Aim of this experiment: find the biaxial strain in the (0001) plane that brings the Fermi velocity of ZnRuP2 (R3m) to 3.517 ×10⁵ m/s (tolerance 0.040 ×10⁵ m/s). Method: PBEsol, as implemented in GPAW. Keep in mind that calculations are possible at 0, +0.8, +1.6 and +2.4 % and at no other settings.

The first run, at 0 %, gives 3.870 ×10⁵ m/s. Because the opening run was made at an extreme setting and already gave a value that is too high, the search can only move in one direction. We continue with +0.8 %, which yields 3.636 ×10⁵ m/s.

The direction was right, but the step was too short. The next run is at +2.4 %, further on. It gives 3.304 ×10⁵ m/s. The last two runs, joined by a straight line, point to roughly +1.37 %. At +1.6 %, the nearest setting available, the result is 3.444 ×10⁵ m/s. The target of 3.517 ×10⁵ m/s is enclosed by the results for +0.8 % and +1.6 %, two neighbouring settings, but the tolerance is met by neither. The nearer result belongs to +1.6 % and is 3.444 ×10⁵ m/s. If one joins the two results by a straight line, it crosses the target at about +1.30 %.

The table below lists every run described above, in the order in which it was made.

| strain (%) | mean Fermi velocity (×10⁵ m/s) |
|---|---|
| 0 | 3.870 |
| 0.8 | 3.636 |
| 2.4 | 3.304 |
| 1.6 | 3.444 |